The task is to find the biaxial strain in the (001) plane at which FeCoNi2 (Pmmm) has a Fermi velocity of 3.020 ×10⁵ m/s, within 0.010 ×10⁵ m/s. Each trial is a revPBE calculation in FLEUR. It should be borne in mind that the atomic positions and cell shapes come from a prior relaxation with PBEsol. The settings at which a run can be made are -3, -2, -1 and 0 %, and none besides.

Starting at 0 %, the result is 3.087 ×10⁵ m/s. The opening run, at an extreme setting, gave too high a value. That leaves settings on a single side. Next is -2 %, with a result of 2.935 ×10⁵ m/s. A linear estimate from the last two runs puts the target at roughly -0.9 %. The nearest setting we can use is -1 %, and there the result is 3.020 ×10⁵ m/s. This is within the tolerance, so the search stops here.